Using SIESTA 5.4.2 with vdW-DF2, we search for the biaxial strain in the (0001) plane at which the maximum atomic spin moment of NbFeS4 (P-6m2) equals 1.76 μB to within 0.01 μB. We take the crystal structures as relaxed earlier with rev-vdW-DF2. Only the following settings can be computed: 0, +1.5, +3 and +4.5 %.

A first run at 0 % gives a value of 1.58 μB. Since the first run sat at an extreme setting and gave too low a value, only one direction is left to search. The next run used +1.5 %. It gave 1.68 μB.

By a linear estimate through the last two runs, the target lies near +2.7 %. The run at +3 %, the nearest available setting, gives 1.76 μB. With this, the target of 1.76 μB is met within the tolerance, and we stop.

The following table gathers every run discussed so far, listed in the order in which they were performed.

| strain (%) | max. spin moment of an atom (μB) |
|---|---|
| 0 | 1.58 |
| 1.5 | 1.68 |
| 3 | 1.76 |